The task is to find the share of Ni replaced by Pt at which FeNi (R-3m) has a mean nearest-neighbour distance of 2.697 Å, allowing a deviation of 0.009 Å. To do so, we perform calculations with PET-OMat-S in UPET. The calculations can be carried out only at the following settings: 0, 33.3, 66.7 and 100 %.

A first calculation is made at 33.3 %. The result is 2.559 Å. This is too low. Since a single run does not tell us in which direction to go, we make a second run at 100 %, which gives 2.692 Å. The result meets the target of 2.697 Å within the tolerance, and no further runs are needed.